# Crystals of four elements: looking for a suitable maximum zone-centre phonon frequency without LO shift

I looked for one of 11 crystals of four elements with a maximum zone-centre phonon frequency without LO shift of 542.67 cm⁻¹ within 20.00 cm⁻¹, calculating the candidates one by one with SevenNet-0 in SevenNet 0.13.0. We already have the mean atomic mass for all of them, as listed here.

```
candidate  structure  mean atomic mass (u)
NbInSn2O6       Amm2                    54
Li2PdPbO4      I-4m2                    49
AlGaCu2O4         Pc                    36
Ba2GaAuO4     P4/mmm                    76
HfW2MoN2        P4mm                   112
Hf3TiC3N         R3m                    79
ZrHfSO          P3m1                    79
Ca2NbBiO6       Pmm2                    48
LiTl2FeF6      P-3m1                    59
ZnPbTeSe         R3m                   120
BaHfTi2O6     P4/mmm                    51
```

Within crystals of four elements, earlier results point to a lower maximum zone-centre phonon frequency without LO shift for those with a higher mean atomic mass in most cases, so I used that as a guide.

AlGaCu2O4 was calculated first and gave a maximum zone-centre phonon frequency without LO shift of 729.50 cm⁻¹. That is too high, so the next candidate had a higher mean atomic mass: LiTl2FeF6, at 59 u. It gave 539.34 cm⁻¹. With 539.34 cm⁻¹, LiTl2FeF6 is within range of 542.67 cm⁻¹, which ended the search after two runs.